## Candidates among crystals that contain oxygen for a set band gap

The search covers 11 crystals that contain oxygen. The goal is a band gap within 0.10 eV of 0.64 eV, computed with PBE+D3(BJ) in the unnamed code for one candidate after another. The following table gives the mean atomic mass, already known, for each candidate.

```
candidate    structure  mean atomic mass (u)
Al2O3            P-3m1                  20.4
TiO2            rutile                  26.6
CdAl2O4         spinel                  32.9
Al2O3             R-3c                  20.4
SrO          rock salt                  51.8
IrO2            rutile                  74.7
Ga2O3         corundum                  37.5
SrO           P6_3/mmc                  51.8
In2CdO4         spinel                  58.0
CaO        zinc blende                  28.0
AlTlTeO2           R3m                  78.2
```

Among crystals that contain oxygen, a higher mean atomic mass has mostly gone with a smaller band gap in earlier results, and the search uses this. Ga2O3 is calculated first and gives 2.58 eV. This is too high, so the next candidate has a higher mean atomic mass: In2CdO4, at 58.0 u. It gives 0.99 eV. To bring the value down, the next choice has a higher mean atomic mass: IrO2, with 74.7 u, giving 0.00 eV. The search ends without a match. Based on the results so far and the rule guiding the search, the wanted crystal should have a mean atomic mass between 58.0 u and 74.7 u, but none of the untried candidates falls in that range. The closest result was that of In2CdO4, at 0.99 eV.